## Finding a target mean nearest-neighbour distance for AlCo (CsCl type) by varying the pressure

At which pressure does the mean nearest-neighbour distance of AlCo (CsCl type) reach 2.3932 Å, within 0.0030 Å? We answer this with calculations using EAM in LAMMPS 22 Jul 2025. Runs are available at 0, 3, 6, 9 and 12 GPa and at no other settings.

To begin, we try 0 GPa. The result is 2.4221 Å.

It helps to recall that pressure usually brings the atoms closer together. With the value too high, this points us toward 6 GPa, which gives 2.3933 Å. This lies within the tolerance, so we are done.